To see where the band gap of WMoS4 (single layer) comes to 1.56 eV within 0.01 eV, I varied the strain along a shortest lattice vector under uniaxial stress and calculated each case with revPBE in GPAW. I can't choose the setting freely. The runs can be done at 0, +0.8, +1.6 and +3.2 % and at no other values.

Starting at 0 %, I got a value of 1.63 eV. The value from my first run was too high, and that run had used the last setting available in that direction. That left one side only, so I tried +1.6 % and got 1.49 eV. A straight line through the last two runs reaches the target at about +0.80 %. The nearest setting I could use was +0.8 %, and it gave 1.56 eV. Close enough to the target, so I stopped here.